The aim here is to find the biaxial strain in the (001) plane at which C (diamond) has a mean nearest-neighbour distance of 1.5630 Å, to within 0.0020 Å. The runs were done with PET-OMat-S+D3(BJ) in UPET 0.3.1. Calculations are available only at the following settings: -2.4, -1.2, 0, +1.2 and +2.4 %.

Starting from 0 %, the first result is 1.5411 Å. The value so far is too low. Since stretching a crystal usually moves its atoms apart, the next setting to try is +1.2 %, which gives 1.5516 Å.

From the last two runs, a linear estimate places the target at about +2.5 %. At +2.4 %, the closest available setting, the result is 1.5626 Å. The search is finished: the result lies within the tolerance, reached in three runs.

The following table gathers the runs described above, listed in the sequence in which they were made.

```
strain (%)	mean nearest-neighbour distance (Å)
0	1.5411
1.2	1.5516
2.4	1.5626
```